Here we search for the share of Sn replaced by Ge that gives SnO2 (rutile) a mean nearest-neighbour distance of 1.9859 Å, to within 0.0090 Å. The calculations are done with PBE, using GPAW. Only the following settings are open to us for calculations: 0, 25, 50, 75 and 100 %. Any answer must come from one of these.

Our first calculation is at 50 %, and the result is 1.9341 Å. The value is below the target. With only one result, we do not yet know which direction raises it, so we try 100 % next and get 1.9029 Å. The last step went the wrong way, so the next run is at 25 %, on the other side. It gives 1.9892 Å. That result lies within the tolerance, and we can stop here. The search took three runs. If we want exactly 1.9859 Å, interpolating between the runs gives a setting of about 26.5 %.

To keep track of the steps, all runs are collected here in the order they were carried out.

| share replaced (%) | mean nearest-neighbour distance (Å) |
|---|---|
| 50 | 1.9341 |
| 100 | 1.9029 |
| 25 | 1.9892 |